## Matching a target volume per atom in W2Si3Ge (Amm2) through the biaxial strain in the (100) plane

Which biaxial strain in the (100) plane brings the volume per atom of W2Si3Ge (Amm2) to 13.4 Å³, give or take 0.1 Å³? The calculations below, done with PBE in CP2K 2026.2, settle it. The available runs are at -3, -1.5, 0, +1.5 and +3 %, and computing at any other setting was not possible.

At −1.5 %, the first calculation comes out at 13.7 Å³. Given that stretching a crystal usually gives it more volume and that the result is too high, −3 % is next. That run returned 13.4 Å³. That is within tolerance of the target, so the search stops here.